Looking for a density of states near the Fermi level of 0.390 states/eV per atom within 0.007 states/eV per atom among 8 crystals of space group C2/m that contain antimony, calculating one candidate at a time with PBE in VASP.

Each candidate's mean nearest-neighbour distance is known from previous calculations and listed below.

| candidate | mean nearest-neighbour distance (Å) |
|---|---|
| InAgSb2 | 3.032 |
| Ga2Ru3Sb2 | 2.577 |
| Ga2Pd3Sb2 | 2.570 |
| BaSb2 | 3.245 |
| Ga2Ni3Sb2 | 2.442 |
| Ga2Pt3Sb2 | 2.594 |
| In2Au3Sb | 2.921 |
| BaZrSb6 | 2.983 |

Among crystals of space group C2/m that contain antimony, a larger mean nearest-neighbour distance mostly goes with a lower density of states near the Fermi level in earlier results. We use that to guide the choice.

We started with BaSb2. Its density of states near the Fermi level comes out at 0.268 states/eV per atom. Below target. Next is In2Au3Sb, with a smaller mean nearest-neighbour distance (2.921 Å). Result: 0.393 states/eV per atom. This is the crystal we were looking for, found after two runs.